The biaxial strain in the (111) plane required for a target volume per atom in BaSnO3 (cubic perovskite)

The aim was to find the biaxial strain in the (111) plane for which the volume per atom of BaSnO3 (cubic perovskite) equals 14.44 Å³ within 0.05 Å³. All runs used r2SCAN in GPAW. Calculations are available only at the following settings: -1.5, 0, +1.5 and +3 %.

The first run, at +3 %, gives 14.73 Å³. Because stretching a crystal usually gives it more volume, a value that is too high indicates on which side the target lies. The next run was therefore made at +1.5 % and yielded 14.41 Å³. This lies within the tolerance of the target value, and the search therefore stops here.